Matching a desired ionisation energy within films that contain cadmium

Calculations with PBE in VASP 6.6.1 were performed for one candidate at a time, in order to identify among 13 films that contain cadmium one whose ionisation energy is 5.32 eV, within 0.06 eV.

The candidates are listed below together with their mean nearest-neighbour distance, as determined in earlier calculations.

```
candidate          crystal structure    film  mean nearest-neighbour distance (Å)
Cd2SiO4(010)                    Pbam   9.7 Å                                1.929
Be2Cd2TeS3(11-20)               P3m1   7.8 Å                                2.274
ZnCdHg2S4(010)                    Cm   6.2 Å                                2.421
CdSnO3(001)                     Pnma   8.3 Å                                2.117
Cd5Se4S(11-20)                   R3m   4.3 Å                                2.570
Cd2Sn3O8(100)                   C2/m  10.6 Å                                2.100
BaCd2BiSb(11-20)                P3m1   9.9 Å                                3.032
MgCdS2(11-20)                   R-3m   3.8 Å                                2.426
ZnCdSe2(11-20)                  P3m1   6.3 Å                                2.488
Tl2CdSnTe4(100)                I-42m  13.0 Å                                3.008
CdSnTe3(11-20)                   R3m   4.4 Å                                2.863
HfAl2CdO6(11-20)               P-3m1   3.4 Å                                1.872
CdZnS2(11-20)                   P3m1   4.0 Å                                2.326
```

For films that contain cadmium, earlier results indicate that the ionisation energy is mostly lower where the mean nearest-neighbour distance is larger. This was taken into account when the candidates were chosen.

For Cd2Sn3O8(100), the first candidate, the calculation gave 6.35 eV.

This result is too high, so a candidate with a larger mean nearest-neighbour distance was taken next: Cd5Se4S(11-20), with a mean nearest-neighbour distance of 2.570 Å. It gave 5.81 eV.

According to a linear estimate, a mean nearest-neighbour distance of about 2.996 Å is required. The nearest candidate left is Tl2CdSnTe4(100), at 3.008 Å, which gave 5.34 eV.

This crystal is thus the one that was looked for, and no further candidates were calculated.